Controlling the lattice parameter a of ZnHgSe2 (P3m1) with the share of Se replaced by Te

To find the share of Se replaced by Te at which ZnHgSe2 (P3m1) has a lattice parameter a of 4.14 Å (within 0.01 Å), I ran PBEsol calculations in VASP 6.6.1. Only 0, 16.7, 66.7, 83.3 and 100 % are available as settings for the runs.

The first run, at 83.3 %, gives 4.38 Å.

That is too high, and one run does not show which way to go, so the second run is at 16.7 %. It gives 4.20 Å.

Still short of the target, though moving the right way. A run further on at 0 % gives 4.14 Å.

That meets the target within the tolerance, and the search ends there.